**A search for a given longitudinal speed of sound among crystals of space group P3m1 that contain tin**

We search 9 crystals of space group P3m1 that contain tin for a longitudinal speed of sound of 3.97 km/s, within 0.09 km/s, using SevenNet-l3i5 calculations in SevenNet, one candidate after another.

For each candidate, the mean nearest-neighbour distance was obtained in earlier calculations. The values are collected here.

```
candidate    mean nearest-neighbour distance (Å)
Sr4Li4Al3Sn                                 3.11
Si3Ge2Sn                                    2.45
Si5GeSnC5                                   1.95
MgSnN2                                      2.07
Si5SnPbC5                                   1.99
CuAuSnBi                                    2.74
MgSnP2                                      2.52
MgSnAs2                                     2.62
Si3Sn5                                      2.65
```

The choice is guided by earlier results for crystals of space group P3m1 that contain tin, where a lower longitudinal speed of sound is mostly found together with a larger mean nearest-neighbour distance. We start with Si3Ge2Sn. Its longitudinal speed of sound comes out as 5.21 km/s. Since the result is too high, we pick a crystal with a larger mean nearest-neighbour distance, namely Si3Sn5 (2.65 Å), and get 3.92 km/s. Since the result lies within the tolerance, the search is over and this crystal is the one sought.